### Finding a crystal with a chosen density among crystals that contain tellurium

Among 11 crystals that contain tellurium, we look for a density of 10.01 g/cm³, within 0.20 g/cm³. The density of each candidate is calculated in turn, with PBE in GPAW 26.7.0. The table below lists the mean atomic mass of each candidate, which is already known.

```
candidate	mean atomic mass (u)
CoPd3Te2Se2 (P3m1)	98.92
Hg3TeSe2 (Imm2)	147.89
Pt3SnPbTeS (R3m)	152.97
Zn2Ge2Te3Se (P4/mmm)	92.22
NaYTeSe (R3m)	79.62
Cd2TeSe (P3m1)	107.85
LiAlTe2 (I-42d)	72.28
Be2TeS (P-4m2)	44.42
InCuTe2 (P-4m2)	108.39
ZnSnTeC (I2_12_12_1)	80.93
Ag2Bi2Te3S3 (Cm)	111.27
```

We can use what is known about crystals that contain tellurium. In earlier results, those with a higher mean atomic mass mostly had a higher density, and we choose the next candidate accordingly.

We begin with Ag2Bi2Te3S3, which gives 5.97 g/cm³.

That is too low, so we turn to a crystal with a higher mean atomic mass: Pt3SnPbTeS, with 152.97 u. It gives 10.79 g/cm³.

Fitting a straight line through the last two points, we aim for a mean atomic mass of about 146.22 u. That leads us to Hg3TeSe2 (147.89 u), which gives 7.51 g/cm³.

After three runs, the search ends without a match. The results so far, together with the rule that guided the search, place the wanted crystal at a mean atomic mass between 147.89 u and 152.97 u, but none of the untried candidates falls in that range. The closest result was that of Pt3SnPbTeS, at 10.79 g/cm³.